# The surface energy as a criterion for choosing among films with (10-10) faces

Which of 12 films with (10-10) faces has a surface energy of 0.58 J/m², within 0.08 J/m²? The surface energy is calculated for one candidate at a time with PBE in GPAW. Earlier calculations give the mean nearest-neighbour distance of every candidate. These values are collected in the following table.

```
candidate       crystal structure    film  mean nearest-neighbour distance (Å)
ZnSe(10-10)              wurtzite  14.0 Å                                 2.44
ScInS3(10-10)            P6_3/mmc   3.6 Å                                 2.52
ZnHgSe2(10-10)             P6_3mc   7.3 Å                                 2.48
MnFeTe2(10-10)              P-3m1  14.4 Å                                 2.62
AlCu(10-10)                  R-3m   6.4 Å                                 2.52
NiAs(10-10)             NiAs type  12.7 Å                                 2.41
KAu2(10-10)              P6_3/mmc   5.0 Å                                 3.07
Sc2AlN3(10-10)              P-3m1  10.8 Å                                 2.04
TiWN2(10-10)                P-3m1   7.4 Å                                 2.09
Fe2Ni(10-10)                P-3m1  14.0 Å                                 2.42
CuSn(10-10)             NiAs type  14.6 Å                                 2.61
CdS(10-10)                 P6_3mc  10.9 Å                                 2.49
```

Among films with (10-10) faces, a larger mean nearest-neighbour distance has in earlier results mostly gone together with a lower surface energy. The search draws on this tendency. Starting with AlCu(10-10), we obtain 0.97 J/m². The next candidate, CuSn(10-10), has a larger mean nearest-neighbour distance of 2.61 Å, since the last result was too high. It gives 0.74 J/m². A linear estimate gives a mean nearest-neighbour distance of about 2.67 Å for the target. Of the candidates left, MnFeTe2(10-10) lies closest, at 2.62 Å. It gives 0.55 J/m². The tolerance is satisfied. The search ends with this crystal.